Search for a target band gap among crystals of space group I-42d

The aim is to find which of 8 crystals of space group I-42d has a band gap of 0.87 eV, within 0.07 eV. The band gap is calculated with HSE06 in VASP, one candidate at a time. The atomic positions and cell shapes were optimized in advance with another method, r2SCAN.

Each candidate's mean atomic mass is known beforehand and appears in the following table.

| candidate | mean atomic mass (u) |
|---|---|
| LiInS2 | 46 |
| CdGeP2 | 62 |
| ZnSiAs2 | 61 |
| Al2CS | 25 |
| B2SeC | 28 |
| InAlN2 | 42 |
| In2AsP | 84 |
| GeSnP2 | 63 |

The choice is guided by earlier results for crystals of space group I-42d, in which a higher mean atomic mass was mostly accompanied by a smaller band gap.

The first calculation is made for B2SeC and yields 1.59 eV. This is too high, so the next candidate should have a higher mean atomic mass: InAlN2, with 42 u. It gives 2.55 eV. Contrary to the rule of thumb, InAlN2 gives a value further from the target. This shows that the mean atomic mass does not decide the outcome alone, and the search goes on. Because the last result is too high, the search moves to a crystal with a higher mean atomic mass, namely In2AsP (84 u). The result is 0.86 eV. Since this result is within the tolerance of the target value, the search among the candidates is complete.